The biaxial strain in the (001) plane is varied until the calculated density of TaNb3C2N2 (I4/mmm) comes within 0.010 g/cm³ of 9.969 g/cm³. All runs use PBEsol in the unnamed code. The admissible settings for a run are limited to -1.5, -1, -0.5 and 0 %.

The search begins at 0 %, where the result is 9.886 g/cm³.

At this stage the result was too low. It is known that stretching a crystal usually lowers its density. Accordingly, the search moved to −1 %, where the calculated value was 10.050 g/cm³.

A linear estimate from the last two runs places the target near −0.51 %. The closest available setting is −0.5 %, which gives 9.968 g/cm³.

This result lies within the tolerance, and the search ended.

The runs described above are listed in the following table in the order in which they were carried out.

```
strain (%)  density (g/cm³)
0                     9.886
−1                   10.050
−0.5                  9.968
```